Sought is the one among 14 crystals that contain zinc whose minimum direct gap equals 7.654 eV within 0.070 eV. Each candidate is calculated in turn with GLLB-SC using GPAW. Structural relaxation preceded the calculations and was done with r2SCAN.

Already available for all candidates is the mean atomic mass, listed here.

```
candidate   structure  mean atomic mass (u)
ZnCd3SeS3          Pm                    72
MgZn3F8          Immm                    31
ZnCdHgTe3        Imm2                   127
ZnCdSeS           R3m                    72
ZnPbS2            R3m                    84
ZnTe             P3m1                    96
Zn2Pb2SeS3       P3m1                    90
ZnBeCdSe3        P3m1                    71
ZnBeHgS3         P3m1                    62
Zn4Te3Se        I-42m                    90
Zn4TeSeS2        P3m1                    67
Zn2CdTe3       C222_1                   104
Zn5PbTe6         P3m1                   108
ZnCd3Te4           Cm                   114
```

Earlier results for crystals that contain zinc show that those with a higher mean atomic mass mostly have a smaller minimum direct gap. This guides the choice of candidates.

1. For Zn4TeSeS2, the first candidate, the result is 0.841 eV.
2. Since the result is too low, the next candidate has a lower mean atomic mass. MgZn3F8, with 31 u, gives 7.702 eV.

This is the crystal that was looked for, and the search ends here.